Selecting among crystals that contain copper by degree of spin polarisation near the Fermi level

Which of 8 crystals that contain copper has a degree of spin polarisation near the Fermi level of 36 %, within 3 %? To answer this, the candidates are calculated one at a time with r2SCAN in the unnamed code. The structures used here come from an earlier relaxation with PBE. For each candidate, the known mean atomic mass is listed below.

| candidate | structure | mean atomic mass (u) |
|---|---|---|
| CdCu3O4 | P3m1 | 46 |
| Cu2AgF4 | Cmmm | 44 |
| CdCu2SnO4 | P-3m1 | 53 |
| CoNiCu | Fmm2 | 60 |
| MgCuO2 | Pmn2_1 | 30 |
| CoCu3 | Fm-3m | 62 |
| Ni2Cu5 | R-3m | 62 |
| Co2CuAg | P4mm | 72 |

Earlier results for crystals that contain copper show that those with a higher mean atomic mass mostly have a lower degree of spin polarisation near the Fermi level. This guides the choice.

The search starts with CdCu2SnO4. It gives 70 %. Since this is too high, CoCu3 is chosen next. Its mean atomic mass, 62 u, is higher. It gives 33 %. That matches the target. No further crystal needs to be checked.